**Which of the crystals of space group Pmm2 that contain oxygen had the minimum direct gap we wanted**

Here the task was to find, among 9 crystals of space group Pmm2 that contain oxygen, a crystal with a minimum direct gap of 4.171 eV (tolerance 0.080 eV). We worked through them one by one with PBE calculations in CP2K 2026.2.

Earlier calculations had already given us the formation energy of all the candidates. They are listed here.

| candidate | formation energy (eV/atom) |
|---|---|
| YTaPb2O6 | −2.3667 |
| ScCuSO | −1.6536 |
| NaLaZr2O6 | −3.1513 |
| SrZr2PbO6 | −2.8676 |
| Ti2SnPb3O9 | −1.9220 |
| BaZr2PbO6 | −2.8842 |
| CaZr2PbO6 | −2.8311 |
| SrCaHf2O6 | −3.3689 |
| Ca2ScNbO6 | −3.0148 |

Among crystals of space group Pmm2 that contain oxygen, earlier results showed a higher formation energy mostly going with a smaller minimum direct gap, and that guided which candidate we picked.

The search began with BaZr2PbO6, at 3.551 eV.

Since the result was below the target, we moved to a lower formation energy and took SrCaHf2O6 (−3.3689 eV/atom), which gave 4.184 eV.

This was the crystal we wanted, so we stopped there.